### Search among crystals of three elements for a target minimum direct gap

Which of 12 crystals of three elements has a minimum direct gap of 1.555 eV, within 0.090 eV? Minimum direct gap is calculated for one candidate at a time with r2SCAN+rVV10 in VASP 6.6.1. Structure relaxation was carried out with rev-vdW-DF2 prior to the calculations reported here.

Known values of mean atomic mass for all candidates:

| candidate | structure | mean atomic mass (u) |
|---|---|---|
| WMoS4 | Pmma | 68.01 |
| Ge2SeS | Amm2 | 64.07 |
| Lu2Ge2O5 | P-3m1 | 63.91 |
| Sn2AsBr | Pmn2_1 | 98.06 |
| AlB2N3 | C2/m | 15.10 |
| Sb2TeSe2 | R3m | 105.81 |
| MgGeO2 | Cmc2_1 | 32.23 |
| Ca2Bi2Se5 | P-3m1 | 99.22 |
| Ge2Sb2S5 | P-3m1 | 61.01 |
| ZnSnO2 | Cmc2_1 | 54.02 |
| GaInSe2 | P-6m2 | 85.62 |
| CdSn3O4 | Cm | 66.57 |

The choice of the next candidate follows a trend seen in earlier results for crystals of three elements: a higher mean atomic mass mostly comes with a smaller minimum direct gap.

First calculated: AlB2N3, with a minimum direct gap of 3.448 eV. Too high. Next candidate with a higher mean atomic mass: WMoS4 (68.01 u), result 1.613 eV. Search complete: this crystal meets 1.555 eV.